Goal: find the pressure at which the change in volume per atom of Pd (fcc) reaches -3.6 %, within 0.1 %. Calculations with PET-OMAD-S in UPET answer this. Runs are possible only at 2, 4, 6 and 8 GPa.

First run at 4 GPa gives -1.8 %.

The value is above the target. A single run says nothing about direction, so 8 GPa is tried as well and gives -3.6 %. This is within the tolerance, so the search ends.